The question is which of 10 crystals of space group R3m has a volume per atom of 28.42 Å³, within 0.70 Å³. The volume per atom is calculated for one candidate at a time with PET-MAD-S 1.6 in UPET 0.3.1. Values of mean atomic mass are known in advance for all candidates and are shown below.

\begin{tabular}{lr}
\hline
candidate & mean atomic mass (u) \\
\hline
SrTa3C6 & 70 \\
Cd2Sn2Se3S & 91 \\
GeSn4Te4Se & 114 \\
TiSn3TeS7 & 63 \\
MgSiN2 & 20 \\
Cd2PI & 96 \\
LiScNCl & 25 \\
Mg2Cd4HgSe7 & 89 \\
Al3Ga4As7 & 63 \\
ZrGe2SnO6 & 45 \\
\hline
\end{tabular}

Previous results on crystals of space group R3m were used as a guide. For these, a higher mean atomic mass has mostly been accompanied by a larger volume per atom.

Starting with LiScNCl, a value of 14.06 Å³ is found. Too low a value is obtained, so the search moves to a higher mean atomic mass. Mg2Cd4HgSe7, at 89 u, gives 28.24 Å³. This crystal meets the tolerance and is the one that was looked for.